## Selecting a crystal by elastic constant C33 among crystals of three elements

Of 9 crystals of three elements, one with an elastic constant C33 of 292.3 GPa, within 7.0 GPa, is sought. Each candidate is calculated in turn with SevenNet-0 in SevenNet.

For each candidate, the mean nearest-neighbour distance is already available from earlier calculations:

| candidate | structure | mean nearest-neighbour distance (Å) |
|---|---|---|
| TiCu2Mo | P-6m2 | 2.672 |
| LaCe2O3 | P-3m1 | 2.497 |
| GaFe6Bi | P-6m2 | 2.513 |
| ZrCo2Si6 | I4/mmm | 2.370 |
| MgInBi | P4/nmm | 3.079 |
| ZrMo3N4 | P-6m2 | 2.174 |
| Mg3SeO2 | P-3m1 | 2.299 |
| TiTaCu2 | P-6m2 | 2.718 |
| Al2GaP3 | P3m1 | 2.382 |

Among crystals of three elements, a larger mean nearest-neighbour distance has mostly gone with a lower elastic constant C33 in earlier results. The choice of candidate follows this trend. The first candidate is Al2GaP3. Its elastic constant C33: 128.9 GPa. Too low, so a crystal with a smaller mean nearest-neighbour distance is next: ZrMo3N4, with mean nearest-neighbour distance 2.174 Å. It gives 442.3 GPa. The linear estimate for the mean nearest-neighbour distance is about 2.274 Å, and of the remaining candidates Mg3SeO2 comes nearest, with 2.299 Å. It gives 203.2 GPa. Result: no crystal found. From the results so far and the rule that guided the search, the wanted crystal should have a mean nearest-neighbour distance between 2.174 Å and 2.299 Å. No untried candidate lies in this interval. Closest result: Mg3SeO2, with 203.2 GPa.